Using VASP 6.6.1 and PBE, we sought the biaxial strain in the (0001) plane at which the volume per atom of FeCoNi (P3m1) comes to 11.358 Å³, with a tolerance of 0.010 Å³. We can run at 0, +0.5, +1 and +1.5 % and at no other setting.

At 0 %, the starting value is 11.165 Å³. The value so far is too low. Since stretching a crystal usually gives it more volume, the next setting is +0.5 %, which gives 11.241 Å³.

A straight line through the last two runs reaches the target near +1.27 %. The nearest available setting, +1.5 %, gives 11.388 Å³. The results at +0.5 % and +1.5 % enclose the target. At +1 %, between them, we get 11.315 Å³. The target of 11.358 Å³ falls between the results for +1 % and +1.5 %, two adjacent settings, and neither result is within tolerance. So no setting fits. The closest is +1.5 % (11.388 Å³), and a straight line between the two meets the target at roughly +1.29 %.